# Going through crystals that contain selenium to match a minimum direct gap

Here we have 11 crystals that contain selenium, and we want the one whose minimum direct gap is 2.408 eV, give or take 0.080 eV. The minimum direct gap of each candidate gets calculated with LDA in CP2K, one after the other. The table below lists the formation energy of each candidate, known from earlier calculations.

```
candidate             formation energy (eV/atom)
Zn4TeSe3 (P3m1)                           -0.592
GaInSe2 (P-6m2)                           -0.513
MoSeS (R3m)                               -0.892
In4TeSeS2 (Pm)                            -0.490
BiSbTeSe2 (P2/m)                          -0.204
Zn5Se4S (R3m)                             -0.730
CsKSe (half-Heusler)                      -1.084
GaSe (P6_3mc)                             -0.567
MgZnSe2 (P3m1)                            -0.900
Mg7SeS6 (Imm2)                            -1.395
ZnCd3Se4 (P3m1)                           -0.547
```

Here is what guides the choice: among crystals that contain selenium, a higher formation energy mostly goes with a smaller minimum direct gap, going by earlier results.

The search opens with Zn5Se4S, with a minimum direct gap of 1.244 eV. Below the target. Next is CsKSe, whose formation energy is lower at -1.084 eV/atom, giving 2.367 eV. So the search is over, since this crystal is the one being looked for.